PBE calculations in Quantum ESPRESSO 7.5 are used to identify, among 10 crystals of space group Pnma, a crystal whose density equals 7.409 g/cm³ within 0.200 g/cm³. One candidate is calculated at a time.

For every candidate, the mean atomic mass is already available and is listed below.

| candidate | mean atomic mass (u) |
|---|---|
| TiB | 29 |
| HfMoSi | 101 |
| CoMoSi | 61 |
| Ga2SiO5 | 31 |
| NbMnP | 60 |
| NaTaO3 | 50 |
| Al2SiO5 | 20 |
| In2SiO5 | 42 |
| PtGe | 134 |
| LaTeBr | 115 |

Earlier results for crystals of space group Pnma show that a higher mean atomic mass mostly goes with a higher density, and this trend is used to guide the choice of candidates.

Al2SiO5 is calculated first and gives 3.132 g/cm³.

The result lies below the target, and the next candidate is therefore CoMoSi, whose mean atomic mass is higher at 61 u. A value of 8.029 g/cm³ is obtained.

A linear estimate from the last two results puts the target near a mean atomic mass of 56 u. The nearest remaining candidate, NbMnP, with 60 u, yields 7.534 g/cm³.

The target of 7.409 g/cm³ is thus met by this crystal, and no further candidates were examined.